We look for the biaxial strain in the (010) plane that gives ZnCdSeS (Pmm2) a volume per atom of 24.1 Å³, within 0.1 Å³. Each run is a Stillinger-Weber calculation in LAMMPS 22 Jul 2025. Runs were possible at a fixed set of settings only. These were -1, 0, +1 and +2 %.

The search begins at 0 %, with a result of 23.7 Å³. The search tries +2 % next and gets 24.4 Å³. The reason for this choice is simple. The value was too low, and stretching a crystal usually gives it more volume.

A straight line through the last two runs hits the target at about +1.1 %. The nearest available setting is +1 %. It gives 24.1 Å³. That meets the target of 24.1 Å³, so the search is over.